The aim was to find the pressure at which the minimum direct gap of CaF2 (fluorite) reached 8.21 eV, within 0.06 eV. This was determined by calculations with RPBE+D3 in PySCF. Before these calculations, all structures had been relaxed using PBEsol. At no setting other than 0, 4, 8 and 16 GPa was a run possible.

At 4 GPa, the starting point, the result was 8.36 eV.

Because the value was too high and the direction of change was not yet known, 8 GPa was tried next, with a result of 8.61 eV.

A linear estimate from the last two runs gave about 1.6 GPa, and the calculation was therefore made at 0 GPa, the nearest setting, yielding 8.08 eV.

0 GPa and 4 GPa were neighbouring settings, and the target of 8.21 eV lay between their results, but neither result was within the tolerance. The closer one came from 0 GPa, with 8.08 eV. A straight line between the two results reached 8.21 eV at about 1.9 GPa.